The bulk modulus of KF (rock salt) is to be brought to 93 GPa, within 4 GPa, by adjusting the pressure. Each run is a PBEsol calculation in Quantum ESPRESSO. Runs can be performed only at 0, 5, 10 and 15 GPa.

The first calculation, at 0 GPa, yields 34 GPa. The search began at the end of the range. That first value was too low. So the remaining settings all lie on one side. Next comes 10 GPa, which gives 80 GPa.

A linear estimate from the last two results places the target near 12.8 GPa. The closest setting that can be used is 15 GPa, which yields 100 GPa. Settings 10 GPa and 15 GPa, which are neighbours, give results either side of 93 GPa, and neither lies within the tolerance, so no setting is found. The closest result is that of 15 GPa, namely 100 GPa. A straight-line estimate puts the target at about 13.2 GPa.